### Choice of strain along [001] under uniaxial stress for a target transverse strain of Fe3Pt (Cu3Au type)

Runs with PBEsol in VASP 6.6.1 determine at which strain along [001] under uniaxial stress the transverse strain of Fe3Pt (Cu3Au type) comes to 0.44 %, within 0.09 %. Runs can be made at -2, -1, +1 and +2 % and at no other settings.

The run at +1 % comes first and gives -0.38 %. Because a crystal that is stretched in one direction usually shrinks across it, a value that is too low points to the next setting, -2 %. It gives 1.02 %. The last two runs, joined by a straight line, point to about -0.8 %. The nearest setting, -1 %, gives 0.47 %. With the target of 0.44 % met within tolerance, no further run is needed. The search took three runs.